Ionisation energy across films that contain aluminium: locating a target value

The candidates are 9 films that contain aluminium, and the target is an ionisation energy of 7.316 eV, within 0.100 eV. Calculations with PBE in Quantum ESPRESSO 7.5 treat them one at a time.

For each candidate, the band gap is known from earlier calculations and appears in the following table.

```
candidate             crystal structure                    film  band gap (eV)
Al2Ga2InAs5(11-20)                  R3m                   6.2 Å            0.4
AlInCdO4(11-20)                     R3m                   5.0 Å            0.9
AlGa5N6(10-10)                     P31m                   4.8 Å            1.3
TaAlO4(010)                        Pbcn                  11.4 Å            3.4
AlGaO3(11-20)                       R3c                   4.9 Å            2.0
Sc2AlN3(001)                       Immm                  13.9 Å            0.7
Al3B3AsN5(11-20)                      –  9 Å, As at the surface            1.5
Al3Ga3Sb3As2P(10-10)               P31m                  18.8 Å            0.5
ScAlO3(100)                        C2/m                  10.6 Å            2.9
```

For films that contain aluminium, earlier results link a larger band gap with a higher ionisation energy in most cases, which indicates where to look next. For AlInCdO4(11-20), the first candidate, the result is 5.605 eV. The value is too low, which points to a larger band gap. The next candidate, AlGaO3(11-20) at 2.0 eV, gives 6.793 eV. With the result below the target, the search moves to a larger band gap and takes ScAlO3(100) (2.9 eV), which gives 7.349 eV. This is the crystal sought, and the search ends.